# Locating the pressure at which Cr2HF (P-4m2) reaches a target density

Target: a density of 5.306 g/cm³ for Cr2HF (P-4m2), within 0.030 g/cm³. Variable: pressure. Method: PBE in VASP. The available settings are limited to 0, 1.5, 3 and 6 GPa.

Starting at 0 GPa, the calculation gives 4.823 g/cm³. The value is too low. Since pressure raises the density, the next setting is 1.5 GPa, which gives 4.937 g/cm³. From a straight line through the two latest results, the target is expected near 6.4 GPa. At 6 GPa, the nearest setting available, the result is 5.433 g/cm³. Since the target falls between the results at 1.5 GPa and 6 GPa, the next run is at 3 GPa. It gives 5.300 g/cm³. This is within tolerance. The search ends.